For ZnGeP2 (chalcopyrite), the shear strain ε_xz giving a band gap of 1.04 eV (within 0.01 eV) is determined by PBE calculations in the unnamed code. Runs can be made at 0, +0.4, +0.8, +1.2, +1.6 and +2 % and at no other settings.

We start at 0 % and obtain 1.14 eV.

With the value of the first run too high at the extreme setting, the search can proceed in one direction only. It continues with +1.2 %, giving 0.97 eV.

By linear estimate from the last two runs, the target lies at about +0.71 %. The run at +0.8 %, the nearest setting available, gives 1.04 eV.

This is within tolerance of the target, 1.04 eV, and the search ends after three runs.